## Searching films that contain indium for a target surface energy

The search covers 12 films that contain indium. The goal is a surface energy of 1.8 J/m², within 0.1 J/m². One by one, candidates get a PET-OMat-S calculation in UPET. Earlier calculations give the mean nearest-neighbour distance of each candidate. The table lists them.

| candidate | crystal structure | film | mean nearest-neighbour distance (Å) |
|---|---|---|---|
| Al2In3P5(11-20) | R3m | 8.1 Å | 2.449 |
| Ga2In3Sb4As(11-20) | R3m | 9.0 Å | 2.695 |
| Mn3Ga2InNi6(10-10) | P-3m1 | 10.8 Å | 2.445 |
| GaIn2SbAs2(11-20) | P3m1 | 8.6 Å | 2.619 |
| Mg2InCuS4(100) | I-42m | 5.6 Å | 2.403 |
| Al3InN4(11-20) | P3m1 | 4.8 Å | 1.875 |
| InAs(110) | zinc blende | 4.3 Å | 2.626 |
| YSc2In2N5(110) | I4mm | 4.7 Å | 2.218 |
| In3AsP2(11-20) | P3m1 | 4.2 Å | 2.541 |
| ScInSe3(11-20) | P6_3/mmc | 8.6 Å | 2.608 |
| Li3In2(10-11) | R-3m | 11.7 Å | 2.858 |
| In3NiAg(11-20) | P3m1 | 9.3 Å | 2.697 |

Earlier results give a useful hint, at least for films that contain indium. The mean nearest-neighbour distances and surface energies mostly move in opposite directions. So a candidate with a larger mean nearest-neighbour distance likely has a lower surface energy.

We start with ScInSe3(11-20). The result is 0.1 J/m². The result is below the target. We turn to a crystal with a smaller mean nearest-neighbour distance: Al3InN4(11-20), at 1.875 Å. Its result is 1.8 J/m². This crystal is the one that was sought, and the search stops.